For ZrHfO4 (Pmmn), the biaxial strain in the (001) plane is sought at which the band gap equals 7.44 eV to within 0.02 eV. The calculations use GLLB-SC in GPAW. The structures used were those relaxed previously with r2SCAN, a separate method. Calculations are possible at -1.5, -0.75, 0, +0.75 and +1.5 % and at no other settings.

Starting at 0 %, the result is 7.39 eV. Too low. With one run only, the direction is unclear, and a second run at −0.75 % is made. It yields 7.45 eV. This is within the tolerance, and the search ends here. Interpolating between the runs gives about −0.625 % for a value of exactly 7.44 eV.